We want to find the biaxial strain in the (0001) plane that brings the band gap of Zn3CdSe2S2 (P3m1) to 0.508 eV, give or take 0.009 eV, using PBE in VASP. Runs can be done at -3.6, -2.4, -1.2 and 0 %, but not at any setting in between or beyond.

A first calculation at 0 % yields 0.699 eV. Starting at one end of the range gave a value above what we want. From here the search can only go one way, so we try −1.2 %. The result is 0.654 eV.

The last step went the right way but not far enough, so the next run is at −2.4 %, further on. It gives 0.593 eV. A straight line through the last two runs reaches the target at about −4.1 %. The nearest available setting is −3.6 %, which gives 0.514 eV. This lies within the tolerance, and we stop here after four runs.

For reference, here are all the runs in the order they were carried out.

```
strain (%)  band gap (eV)
0                   0.699
−1.2                0.654
−2.4                0.593
−3.6                0.514
```